Using PBE+D3(BJ) in VASP 6.6.1, we look for the biaxial strain in the (0001) plane that brings the strain normal to the plane of BiTe (P-3m1) to -1.7 %, within 0.2 %. Keep in mind, though, that runs are possible at -1.6, -0.8, +0.8 and +1.6 % and nowhere in between.

First we try +0.8 %. That gives -0.9 %.

The value so far is too high, and since a crystal that is stretched in a plane usually gets thinner across it, the next setting to try is +1.6 %, which gives -1.8 %.

That result is within the tolerance, and the search ends.

Interpolated between the runs, the setting for exactly -1.7 % would be about +1.511 %.